**Tuning the mean nearest-neighbour distance of Si (Ia-3) by share of Si replaced by Ge**

This search finds the share of Si replaced by Ge for which Si (Ia-3) reaches a mean nearest-neighbour distance of 2.344 Å, with a tolerance of 0.004 Å. Runs use Tersoff in LAMMPS. Calculations can be set up at 0, 37.5, 50, 87.5 and 100 % and at no other settings.

The first run, at 87.5 %, gives 2.387 Å. Above target, direction unknown. Next run at 50 %: 2.357 Å. A linear estimate from the last two runs puts the target at about 34 %. The run at 37.5 %, the closest setting, gives 2.347 Å. The result lies within the tolerance, and no further runs are needed.